### Strain along [001] under uniaxial stress as a control on the density of BaTiO3 (P4mm)

At which strain along [001] under uniaxial stress would the density of BaTiO3 (P4mm) come to 5.767 g/cm³, within 0.004 g/cm³? We answered this with PBE runs in SIESTA 5.4.2. The available runs covered -0.8, 0, +0.8 and +1.6 % and no other settings.

A first run at 0 % gave 5.823 g/cm³.
The result so far was too high. It is known that stretching a crystal usually lowers its density, so +0.8 % was chosen next and gave 5.795 g/cm³.
A linear estimate from the last two runs put the target near +1.60 %, so we ran at +1.6 %, the closest setting available. It gave 5.768 g/cm³.
This was within the tolerance, and the search ended after three runs.